## Dependence of the band gap of InI (Cmcm) on thickness of a film with (001) faces

Calculations with PBE in VASP serve to find the thickness of a film with (001) faces that brings the band gap of InI (Cmcm) to 1.806 eV, to within 0.010 eV. All structures were first relaxed with r2SCAN and then used for these calculations. Calculations are available only at 4.7, 7, 9.3 and 11.7 Å, so the answer must be chosen from these settings.

At 7 Å, the starting point, the result is 1.903 eV. This is too high, and one run does not show which way to go, so a second run follows at 11.7 Å. It gives 1.781 eV. Since the runs at 7 Å and 11.7 Å bracket the target, 9.3 Å is tried next and gives 1.812 eV. The target of 1.806 eV is thereby reached within the tolerance, after three runs in total.